The question here is at which strain along [110] under uniaxial stress the uniaxial stress of LaCuSO (P4/nmm) comes to −1.877 GPa, to within 0.300 GPa. Calculations with PET-MAD-S 1.6 in UPET are used to find it. The settings open to us are limited to -3, -1.5, +1.5 and +3 %, so only these can be considered.

The first run, at +3 %, gives 3.195 GPa. The result is too high. Physics helps with the next choice here: more stretching needs more tensile stress. Following this, we move to −1.5 %, which gives −1.805 GPa. With this, the target of −1.877 GPa is met within the tolerance, and we stop.